# Target Debye temperature in crystals that contain sulfur

The aim is to find which of 9 crystals that contain sulfur has a Debye temperature of 282 K, within 5 K. The Debye temperature is calculated for one candidate at a time with Stillinger-Weber in LAMMPS 22 Jul 2025. Each candidate's mean atomic mass is known beforehand and is given in the table below.

```
candidate	structure	mean atomic mass (u)
Hg5TeSeS3	Imm2	131
Zn3Cd4S7	Imm2	62
Cd5Se4S	Imm2	91
Zn7Hg2Te6S3	Cm	96
Zn3CdSeS3	Cm	60
Zn7Se2S5	I-4m2	55
Cd3HgTe3S	Imm2	119
Zn2HgSe2S	I-4m2	87
Cd6SeS5	P31m	76
```

The candidates are crystals that contain sulfur. For such crystals that contain sulfur, earlier results link a higher mean atomic mass with a lower Debye temperature in most cases. The choice relies on this link.

For the first candidate, Zn7Hg2Te6S3, the Debye temperature comes out as 233 K. The result is too low, so the next candidate has a lower mean atomic mass: Cd6SeS5, at 76 u. It gives 317 K. Joining the two most recent results by a straight line indicates a mean atomic mass of about 84 u. Among those left, Zn2HgSe2S (87 u) lies nearest and gives 245 K. The search ends without a match. Judging from the results so far and the rule guiding the search, the wanted crystal should have a mean atomic mass between 76 u and 87 u, but none of the remaining candidates falls in that range. The closest result was that of Cd6SeS5, at 317 K.